An elastic constant C44 of 139 GPa is wanted, within 4 GPa. The candidates are 16 crystals that contain tantalum. Each is calculated in turn, with PET-OMat-S in UPET.

Earlier calculations give the following values of formation energy for the candidates.

| candidate | formation energy (eV/atom) |
|---|---|
| Ta5Mo3 (P4/mmm) | −0.16 |
| TaVCN (P-6) | −0.58 |
| TaAlCoCu (P4mm) | −0.26 |
| TaCuRhRu (P4mm) | −0.28 |
| Ti2TaN3 (R32) | −1.42 |
| BaTaAl4Au4 (P4mm) | −0.27 |
| TaRh (P4/nmm) | −0.42 |
| Ta2NbMo3 (P4/mmm) | −0.15 |
| TaNbNi6 (P4/mmm) | −0.17 |
| Ti2TaRu4Mo (P4/mmm) | −0.35 |
| TaMnC (I-4m2) | −0.13 |
| TaNbW2 (F-43m) | −0.05 |
| Ta2Mo3 (R-3m) | −0.16 |
| TiTaWC3 (I4mm) | −0.49 |
| Ta2Co9W (R3m) | −0.20 |
| TaAlSiC (R3m) | −0.17 |

Among crystals that contain tantalum, a higher formation energy has mostly been found together with a lower elastic constant C44. The choice of candidates is guided by this.

First, Ta2Co9W is calculated. The result is 108 GPa.

This is too low. So a crystal with a lower formation energy is taken next: TaRh, with −0.42 eV/atom. It gives 81 GPa.

The rule of thumb fails for TaRh. Its result lies further from the target. The formation energy alone is not enough. The search proceeds. Since the value is below the target, a crystal with a lower formation energy is chosen next. This is TaVCN, at −0.58 eV/atom, and it gives 138 GPa.

The crystal sought has therefore been found.